Ti2NbVSi4 (Pmmm): in-plane stress as controlled by biaxial strain in the (001) plane

The aim is to find the biaxial strain in the (001) plane at which Ti2NbVSi4 (Pmmm) has an in-plane stress of -4.4 GPa (tolerance 0.5 GPa). Calculations were run with PBE in CP2K. The available settings are limited to -3, -1.5, +1.5 and +3 %.

The search begins at -1.5 %, which yields -2.2 GPa. The current value is too high, and more stretching needs more tensile stress. The search therefore continued with -3 %, which produced -4.5 GPa. This meets the target within the tolerance, and the search finished after two runs. Between the runs, an interpolated estimate for exactly -4.4 GPa is -2.93 %.